Screening crystals that contain niobium by density of states near the Fermi level

The task: find one of 13 crystals that contain niobium whose density of states near the Fermi level is 0.915 states/eV per atom, within 0.020 states/eV per atom. We calculate candidates one by one with PBE in Elk. The crystal structures come from an earlier relaxation with PBEsol.

The mean atomic mass of every candidate is already known. The table lists it.

```
candidate  structure  mean atomic mass (u)
NbP        NiAs type                 61.94
Nb2SiC         P-6m2                 56.48
TiNb2N3        P-3m1                 45.95
NbC        NiAs type                 52.46
TaNbC2        P4/mmm                 74.47
NbMoCN           R3m                 53.72
TaNbCo6        P-6m2                 78.43
NbTe2      CdI2 type                116.04
NbRu         WC type                 96.99
TaNbMo2      Heusler                116.44
TiNbAl2       I4/mmm                 48.68
NbIrRu2       P4/mmm                121.82
NbAl3         I4/mmm                 43.46
```

Earlier data on crystals that contain niobium show a trend. Those with a higher mean atomic mass mostly also have a higher density of states near the Fermi level. We let this trend guide the search.

The search begins with TiNbAl2, at a density of states near the Fermi level of 0.662 states/eV per atom.

The value falls short. We choose TaNbC2, whose mean atomic mass of 74.47 u is higher. The calculation yields 0.336 states/eV per atom.

The result for TaNbC2 moves away from the target. This goes against the rule of thumb. So the mean atomic mass is not all that counts. The search goes on. We need a higher value, so we move to a higher mean atomic mass. NbIrRu2 has 121.82 u and gives 0.913 states/eV per atom.

This is the crystal we are looking for, so the search ends.